Crystals that contain platinum: matching a target maximum lasting d-shell moment

The task is to find which of 10 crystals that contain platinum has a maximum lasting d-shell moment of 3.3 μB, within 0.1 μB. The maximum lasting d-shell moment is calculated for one candidate at a time, with PBEsol+DMFT in w2dynamics. Before these calculations, the structures had been relaxed with PBEsol. DMFT describes the paramagnet at 600 K.

Earlier calculations give the maximum instantaneous d-shell moment of each candidate. The table lists them.

```json
[
  {"candidate": "CoNi2Pt12", "structure": "I4/m", "max. instantaneous moment of a d shell (μB)": 1.88},
  {"candidate": "CrPt3", "structure": "Cu3Au type", "max. instantaneous moment of a d shell (μB)": 3.63},
  {"candidate": "Mn3Ni2Pt", "structure": "Pmma", "max. instantaneous moment of a d shell (μB)": 3.86},
  {"candidate": "Fe2Ni2Pt5Si", "structure": "P4/mmm", "max. instantaneous moment of a d shell (μB)": 2.81},
  {"candidate": "Ni2Pt12Ru", "structure": "I4/m", "max. instantaneous moment of a d shell (μB)": 1.64},
  {"candidate": "PdPt3Se8", "structure": "R-3", "max. instantaneous moment of a d shell (μB)": 0.88},
  {"candidate": "TiPt", "structure": "P2_1/m", "max. instantaneous moment of a d shell (μB)": 1.61},
  {"candidate": "PtIrMo6", "structure": "Pm-3", "max. instantaneous moment of a d shell (μB)": 1.77},
  {"candidate": "CoPt3", "structure": "Cu3Au type", "max. instantaneous moment of a d shell (μB)": 1.94},
  {"candidate": "Mn2PdPt", "structure": "Pmmm", "max. instantaneous moment of a d shell (μB)": 4.03}
]
```

Earlier results for crystals that contain platinum show a trend. Those with a larger maximum instantaneous d-shell moment mostly have a larger maximum lasting d-shell moment. This guides the choice. The rule applies only to crystals that contain platinum.

1. The opening candidate is Mn2PdPt, with a result of 3.9 μB.
2. This lies above the target. The search moves to a smaller maximum instantaneous d-shell moment. The candidate is CrPt3 (3.63 μB), and it gives 3.3 μB.

It matches the target of 3.3 μB. The search stops after two runs.